At which pressure does ZrAg (P4/nmm) have a c-axis Drude plasma energy of 4.416 eV? Tolerance 0.020 eV. Runs use PBEsol in the unnamed code. We can compute at 0, 3, 6, 9 and 12 GPa and at no other settings.

At 3 GPa the value is 4.444 eV. Too high. Probe at 9 GPa to find the direction. It gives 4.616 eV. Last step made it worse. Reversed to 0 GPa. Value: 4.368 eV. The search ends here. The results for 0 GPa and 3 GPa bracket 4.416 eV, but both miss the tolerance. 3 GPa comes closest with 4.444 eV. A line through the two results hits 4.416 eV near 1.9 GPa.